The aim here is to find at which share of Ga replaced by Al the bulk modulus of Ga2O3 (C2/m) comes to 172.9 GPa, within 2.0 GPa. I answer this with PBE calculations in the unnamed plane-wave code. Calculations can be carried out only at the following settings: 0, 25, 50, 75 and 100 %.

I started the search at 25 %, which gave 163.6 GPa. The result is too low, but one point cannot show the direction of change, so I added a run at 75 %. This gave 176.7 GPa. A linear estimate from the last two runs places the target near 60 %. I therefore ran at 50 %, the closest setting available, and obtained 168.9 GPa. For the adjacent settings 50 % and 75 %, the results enclose 172.9 GPa but remain outside the tolerance. I found the closest agreement for 75 %, with 176.7 GPa. Linear interpolation between 50 % and 75 % suggests that the target corresponds to about 63 %.